To find out at which share of Ta replaced by Hf the bulk modulus of TaC (rock salt) equals 304.84 GPa to within 4.00 GPa, a series of PET-OMAD-S calculations was run in UPET. Only the settings 0, 25, 50, 75 and 100 % were available for the runs.

Starting at 100 %, the calculation returns 227.20 GPa. A value below the target was obtained in the first run, which used a setting at one end of the range. The search is therefore continued on the one remaining side, with 50 %. The result is 267.65 GPa.

A straight line through the last two runs reaches the target at about 4 %, so the next run was made at the nearest available setting, 0 %, which gives 307.27 GPa. Since this result lies within the tolerance, the search was complete after three runs.